At which volume per atom does the pressure of BaTe (CsCl type) reach -1.0 GPa, within 0.3 GPa? This was determined with r2SCAN calculations in the unnamed code. At 37.095, 38.242, 38.722 and 40.538 Å³, and at no other setting, runs could be performed.

The first run, at 40.538 Å³, gives -1.8 GPa. So far the result is too low, and a smaller volume means a higher pressure. The search therefore moves to 38.722 Å³, where the value is -0.5 GPa. No available setting meets the target. Between the neighbouring settings 38.722 Å³ and 40.538 Å³ the results bracket -1.0 GPa, but both lie outside the tolerance. Linear interpolation gives about 39.42 Å³ for the target, and the closest result is that of 38.722 Å³, at -0.5 GPa.